### Search over biaxial strain in the (100) plane for the mean nearest-neighbour distance of Mg2AlCuSe4 (I-42m)

The aim was a mean nearest-neighbour distance of 2.4422 Å for Mg2AlCuSe4 (I-42m), with a tolerance of 0.0010 Å, reached by varying the biaxial strain in the (100) plane. All runs were done in the unnamed code at the r2SCAN+D4+SOC level. Runs were available for -3, -1.5, 0, +1.5 and +3 %, and only for these.

The first run, at -1.5 %, gave 2.4352 Å. 0 % was run next and gave 2.4426 Å. It lay on the side indicated by physics, since stretching a crystal usually moves its atoms apart and the value so far had been too low. This was within the tolerance, and the search ended after two runs.